Finding the share of Cd replaced by Zn that gives Cd2TeSe (P-4m2) a target band gap

At which share of Cd replaced by Zn does the band gap of Cd2TeSe (P-4m2) reach 0.87 eV, within 0.02 eV? Calculations with PBE in VASP 6.6.1 answer this. Keep in mind that the crystal can be computed at 0, 25, 50, 75 and 100 % only.

A first run is made at 0 %, and it gives 0.40 eV.

Next comes 50 %, which gives 0.46 eV. It is chosen because the first run, made at the extreme setting, gave a value that was too low, so only settings on the opposite side are left to try.

The last step went the right way but not far enough, so the next run is at 75 %, further on. It gives 0.65 eV.

We are moving the right way but have not arrived yet, so we continue to 100 %. The result is 0.86 eV.

At 100 %, the value is 0.86 eV, which meets the target of 0.87 eV. The search took four runs.